This section shows how the strain along [001] under uniaxial stress needed for a volume per atom of 12.490 Å³ in ZrHfO4 (P2_1/c) can be found by calculation. We accept a deviation of 0.006 Å³ and use PBEsol in VASP. Only the settings -2.25, -1.5, -0.75 and 0 % are available for the calculations.

To begin with, we try 0 %, and the result is 12.533 Å³.

Our result is too high, and we use what is known to decide the next step. As stretching a crystal usually gives it more volume, the appropriate setting is -0.75 %. With it we obtain 12.507 Å³.

If we draw a straight line through the last two runs, it meets the target at roughly -1.24 %. We therefore take the nearest available setting, -1.5 %, and obtain 12.479 Å³.

The search ends without a setting that meets the tolerance. The target of 12.490 Å³ lies between the results for -1.5 % and -0.75 %, which are neighbouring settings, but neither result is close enough. The closer of the two is -1.5 %, with 12.479 Å³. A straight line between the two results reaches the target at about -1.21 %.